At which share of Se replaced by Te does the lattice parameter a of Cd4SeS3 (P3m1) come to 4.186 Å, within 0.003 Å? Calculations with Stillinger-Weber, carried out in LAMMPS 22 Jul 2025, are used to answer this. A run may be performed at each of the settings 0, 33.3, 66.7 and 100 %, but at no other setting.

Starting at 100 %, the calculation gives 4.218 Å. The first run, at the extreme setting, gave a value that was too high, which leaves only one direction open. The run at 66.7 % comes next and yields 4.205 Å. Drawing a straight line through the last two points puts the target near 18 %. The next run is therefore made at 33.3 %, the nearest available setting, and gives 4.186 Å. The target is thus met within the tolerance, and the search concludes after three runs.